### Adjusting biaxial strain in the (0001) plane to reach a target mean nearest-neighbour distance in In2Se2S (P-3m1)

The aim is to find the biaxial strain in the (0001) plane at which the mean nearest-neighbour distance of In2Se2S (P-3m1) reaches 2.664 Å, within 0.002 Å, using r2SCAN+D3(BJ) calculations in VASP 6.6.1. At present, the calculations can be carried out at -2, -1, 0, +1 and +2 % only.

Starting at 0 %, the calculation gives 2.672 Å. The value so far is too high. Because stretching a crystal usually moves its atoms apart, the next run uses -1 %, which gives 2.663 Å. That is close enough to 2.664 Å, and the search stops after two runs.